## Matching a wanted maximum zone-centre phonon frequency without LO shift within crystals of space group P6_3/mmc that contain aluminium

Which of 10 crystals of space group P6_3/mmc that contain aluminium has a maximum zone-centre phonon frequency without LO shift of 302.00 cm⁻¹, within 20.00 cm⁻¹? Candidates are calculated one at a time, using PET-OMAD-S in UPET 0.3.1.

The volume per atom of every candidate is known from earlier calculations. It is listed below.

```
candidate  volume per atom (Å³)
Sc2Al                    20.646
TiAl3C3                  10.880
Ti2Al3C4                 10.668
Al                       16.240
AlW2N                    12.633
AlMo3C2                  12.105
AlSn2N                   18.163
Hf4AlN3                  13.410
Al3Sn                    18.947
AlW4C3                   11.868
```

For crystals of space group P6_3/mmc that contain aluminium, volume per atom and maximum zone-centre phonon frequency without LO shift tend to move in opposite directions. Earlier results show a larger volume per atom mostly paired with a lower maximum zone-centre phonon frequency without LO shift. This steers the choice.

The search starts with TiAl3C3. The result is 841.40 cm⁻¹. That is too high. The next candidate has a larger volume per atom: Al3Sn, at 18.947 Å³. It gives 245.77 cm⁻¹. The linear estimate calls for a volume per atom near 18.185 Å³. The closest remaining candidate is AlSn2N, with 18.163 Å³. The result is 199.62 cm⁻¹. AlSn2N breaks the rule of thumb. Its result lies further from the target. So the volume per atom is not all that counts. As the value is too low, I went on to Al, whose volume per atom of 16.240 Å³ is smaller. The calculation gives 315.09 cm⁻¹. This crystal meets the target of 302.00 cm⁻¹. The search stops.